The task is to find the share of Hf replaced by Zr at which the volume per atom of Hf3AlN (Cmcm) reaches 16.55 Å³, within 0.05 Å³. We answer it with MS-PBEl calculations in VASP. Calculations are available only at 0, 33.3, 66.7, 83.3 and 100 %, so the answer has to be chosen from among these settings.

Starting at 100 %, the result is 17.56 Å³. We started at one end of the available settings, and the value there is too high. Only the settings on the opposite side can help, so the next run uses 66.7 % and yields 17.25 Å³. Since the last step helped without reaching the target, we continue in the same direction to 0 %. The result is 16.58 Å³. At 0 % we obtain 16.58 Å³, close enough to 16.55 Å³, so the search is complete after three runs.